Calculations with PET-OMat-S+D3(BJ) in UPET were used to determine the biaxial strain in the (11-20) plane at which Ca2PI (R-3m) attains a volume per atom of 27.469 Å³, within 0.050 Å³. Only the settings -2.4, -1.6, -0.8 and 0 % are accessible in the present set of runs.

At 0 %, the initial calculation yields 28.441 Å³. At this stage the result was too high. It is known that stretching a crystal usually gives it more volume, so −0.8 % was chosen next, giving 28.107 Å³. A straight line through the last two runs reaches the target at about −2.33 %. The nearest available setting, −2.4 %, gives 27.456 Å³. The result agrees with the target of 27.469 Å³ within the tolerance, so the search stopped here.